## Finding the pressure that gives SrZrAl2O6 (Imm2) a chosen lattice parameter c

The aim is to find the pressure at which SrZrAl2O6 (Imm2) has a lattice parameter c of 5.260 Å, within 0.002 Å. Method: CHGNet 0.3.0 in the chgnet package. The available settings are 0, 1.5, 3 and 6 GPa, and no others can be run.

The first run, at 0 GPa, gives 5.280 Å. So far the result is too high. Because pressure usually shortens the lattice parameters, the search moves to 3 GPa, which gives 5.259 Å.

Close enough to the target. Search finished after two runs. Between the runs, the target of 5.260 Å lies at about 2.86 GPa.